Screening of crystals of space group P4/mmm that contain selenium for a target shear modulus

This search looked for a crystal among 14 crystals of space group P4/mmm that contain selenium with a shear modulus of 21.0 GPa, within 0.9 GPa. The shear modulus was computed one candidate at a time, with PET-OMat-S in UPET. Before the search, the formation energy of each candidate was collected from earlier calculations:

| candidate | formation energy (eV/atom) |
|---|---|
| SnPbSe2 | -0.4982 |
| ZrVSe4 | -0.6716 |
| Sn3PbSe3S | -0.4550 |
| AlPbAsSe | -0.1580 |
| Mg3CdTe3Se | -0.7306 |
| AlSnAsSe | -0.2148 |
| K3BaSe2Cl | -1.5522 |
| ScAgSe2 | -0.9516 |
| GePbTeSe | -0.1925 |
| ZnHgSeS | -0.1568 |
| Sn3PbSe2S2 | -0.4420 |
| Sn2Pb2TeSe2S | -0.4265 |
| K3BaSe2I | -1.3578 |
| SrLi4Se2I2 | -1.3737 |

Earlier results showed a trend for crystals of space group P4/mmm that contain selenium: those with a higher formation energy mostly had a higher shear modulus. This guided which candidate was tried.

The first calculation was for AlSnAsSe, and the result was 36.7 GPa.

Because the result was too high, the search turned to a lower formation energy. ScAgSe2, with a formation energy of -0.9516 eV/atom, gave 21.3 GPa.

The result was within the tolerance, so this crystal was the one looked for.